The aim is to find the share of O replaced by S at which the bulk modulus of Na2O (antifluorite) reaches 28.91 GPa, within 1.00 GPa. Calculations with PBEsol in Quantum ESPRESSO are used to answer this. Only the settings 0, 25, 75 and 100 % were available for the runs.

The first run, at 75 %, gives 31.90 GPa.

The first value lies above the target, but with only one point the direction is unclear. A second run at 0 % gives 48.66 GPa.

A straight line through the last two runs reaches the target at about 88 %. The nearest available setting is 100 %, which gives 29.46 GPa.

That value is close enough to the target of 28.91 GPa, and no further runs are needed.